Search among 9 crystals that contain zinc for a maximum zone-centre phonon frequency without LO shift of 468 cm⁻¹, within 20 cm⁻¹. Each candidate is calculated separately with PBEsol, using VASP.

From earlier calculations, the bulk modulus of every candidate is known. The values are:

```
candidate            bulk modulus (GPa)
Zn4Ga2O7 (P6_3/mmc)                 165
Mg3Zn2O5 (C2/m)                     170
MgZnSe2 (P-4m2)                      56
ZnSiN2 (R-3m)                       251
ZnCdHgTe3 (Imm2)                     44
LiZnCu2 (Heusler)                    97
ZnCdO2 (I4_1/amd)                   160
NaZn2 (cubic Laves)                  43
KZn4As3 (P4/mmm)                     37
```

Within crystals that contain zinc, earlier results show that candidates with a higher bulk modulus mostly have a higher maximum zone-centre phonon frequency without LO shift. The next candidate is chosen accordingly.

First candidate: Zn4Ga2O7, with 649 cm⁻¹. Since the value exceeds the target, we move to a lower bulk modulus and take LiZnCu2, whose bulk modulus is 97 GPa. The result is 431 cm⁻¹. Too low, so a higher bulk modulus is chosen: ZnCdO2, at 160 GPa. Result: 464 cm⁻¹. This is the crystal that was looked for. The search took three runs.